The question here is which of 9 crystals that contain strontium has a formation energy of -1.541 eV/atom, to within 0.100 eV/atom. I calculated the formation energy of the candidates one after another with PBEsol, using GPAW. The following table gives the previously calculated volume per atom for each candidate.

```
candidate,volume per atom (Å³)
BaSrHfTiO6 (I-4),13.15
SrCu4CS (P-6m2),16.73
Ba2SrSi6 (P-3m1),24.02
SrZnH2F2 (Cmmm),14.37
RbSrFe4As4 (C2/m),18.72
SrCa3O4 (C2/m),14.45
SrCaO2 (P-6m2),15.10
Sr2HfTiO6 (P4/mbm),12.67
Sr2Au2SiGe (Pmm2),24.28
```

The choice of candidates was guided by earlier results for crystals that contain strontium, in which a larger volume per atom was mostly accompanied by a higher formation energy. I started the search with BaSrHfTiO6, whose formation energy came out as -3.293 eV/atom. This is too low, so I turned to a crystal with a larger volume per atom: RbSrFe4As4, whose volume per atom is 18.72 Å³. It gave -0.405 eV/atom. Drawing a straight line through the two most recent points, I expect the target at a volume per atom of roughly 16.53 Å³. I therefore calculated SrCu4CS, whose volume per atom of 16.73 Å³ is the closest left, and obtained 0.475 eV/atom. The result for SrCu4CS moved away from the target, contrary to the rule of thumb, so the volume per atom is evidently not all that matters. I continued the search nonetheless. With the result too high, I selected SrZnH2F2, which has a smaller volume per atom of 14.37 Å³. It yielded -1.506 eV/atom. With this result inside the tolerance, I identified this crystal as the one sought.